Which of 9 crystals of two elements has a band gap of 0.96 eV, within 0.05 eV? The band gap is calculated for one candidate at a time. The calculations use MS1 in VASP. These calculations used fixed structures. They had been relaxed earlier with r2SCAN+D3(BJ).

The table lists the mean atomic mass of each candidate. These values are already known.

```
candidate	structure	mean atomic mass (u)
TiSe2	P6_3mc	68.6
TaSe2	R-3m	113.0
HfSe2	CdI2 type	112.1
PtSe2	CdI2 type	117.7
V2O5	P2_1/m	26.0
MoSe2	P6_3/mmc	84.6
Te2C	Pbcn	89.1
HfTe2	CdI2 type	144.6
HfS2	CdI2 type	80.9
```

The choice is guided by earlier results. In crystals of two elements, the mean atomic mass and the band gap mostly move in opposite directions. A higher mean atomic mass points to a smaller band gap. HfS2 is calculated first. The result is 1.30 eV. That is too high. So the next crystal should have a higher mean atomic mass. The choice is Te2C, with a mean atomic mass of 89.1 u. It gives 0.95 eV. This crystal meets the target of 0.96 eV. The search is complete.